Using PET-MAD-S 1.6 in UPET 0.3.1, we went through 9 crystals that contain cadmium one candidate at a time, looking for one with a volume per atom of 27.346 Å³, within 0.400 Å³. Below, the candidates are listed together with their known mean atomic mass.

| candidate | mean atomic mass (u) |
|---|---|
| Zn3CdTe2S2 (Cmm2) | 78.5 |
| Cd2Hg6Te6SeS (R3m) | 144.1 |
| CdPbTeSe (P3m1) | 131.5 |
| Na6CdCl8 (Fm-3m) | 35.6 |
| Zn2CdHg3Te6 (P1) | 134.2 |
| BaLaCd4 (F-43m) | 121.0 |
| Zn2CdO3 (Cmc2_1) | 48.5 |
| CdAs2 (I4_122) | 87.4 |
| Zn2CdTe3 (I-4m2) | 104.3 |

We are guided by earlier results for crystals that contain cadmium, in which a higher mean atomic mass mostly came with a larger volume per atom.

Calculating Na6CdCl8 first, we find a volume per atom of 23.390 Å³. To bring the result up, we pick a crystal with a higher mean atomic mass, namely Zn2CdO3 (48.5 u), and obtain 13.100 Å³. Zn2CdO3 does not follow the rule of thumb: its result lies further from the target, so the mean atomic mass is not the whole story. The search continues. Since the value is too low, the next candidate should have a higher mean atomic mass. We chose BaLaCd4, with 121.0 u, and found 27.443 Å³. This is within the tolerance of the target value, so this crystal is the one we were looking for, found after three runs.